Candidate crystals of space group Imm2 for a prescribed formation energy

We seek a crystal with a formation energy of -0.81 eV/atom, within 0.04 eV/atom, among 10 crystals of space group Imm2. Each candidate is calculated in turn with PBE, using VASP 6.6.1. Earlier calculations give the mean nearest-neighbour distance of each candidate. The values are listed below.

| candidate | mean nearest-neighbour distance (Å) |
|---|---|
| BaCaTi2O6 | 2.016 |
| Rb2La2Sb2O | 2.855 |
| Al5SbP4 | 2.412 |
| Zn2CoTe3 | 2.600 |
| VMoP2 | 2.420 |
| LiNO2 | 1.521 |
| ZrHfNb2VN5 | 2.183 |
| Ga2InSb3 | 2.718 |
| KNa2AuO2 | 2.261 |
| VMoN2 | 2.122 |

In crystals of space group Imm2, the formation energy has mostly increased with the mean nearest-neighbour distance in earlier results. The search relies on this tendency when choosing candidates.

1. The calculation begins with Al5SbP4 and yields -0.50 eV/atom.
2. Too high a value calls for a smaller mean nearest-neighbour distance. The candidate KNa2AuO2, with 2.261 Å, is calculated next and gives -0.82 eV/atom.

It meets the target of -0.81 eV/atom within the tolerance. The search ends after two runs.